**Selecting from crystals of space group R3m on the basis of minimum direct gap**

To find which of 9 crystals of space group R3m reaches a minimum direct gap of 0.8 eV within 0.1 eV, calculations with WC in Elk are made candidate by candidate. The crystal structures had been relaxed with r2SCAN before these calculations. For every candidate the mean atomic mass is already known, as listed below.

| candidate | mean atomic mass (u) |
|---|---|
| KNbSe3 | 74 |
| GaAlSb2 | 85 |
| CuSiSbS | 61 |
| KNbS3 | 46 |
| BaTiO3 | 47 |
| AlInAsP | 62 |
| GaAlAs2 | 62 |
| KNbO3 | 36 |
| CuSiAsS | 50 |

For crystals of space group R3m, earlier results indicate that the minimum direct gap is mostly smaller where the mean atomic mass is higher. The search uses this as a guide. First comes BaTiO3, with a minimum direct gap of 2.8 eV. Since the result is too high, the next candidate has a higher mean atomic mass. This is KNbSe3, at 74 u, and it gives 0.6 eV. That is too low, so a crystal with a lower mean atomic mass comes next: GaAlAs2, whose mean atomic mass is 62 u. It gives 0.8 eV. The crystal thus meets the target within the tolerance, and the search ended.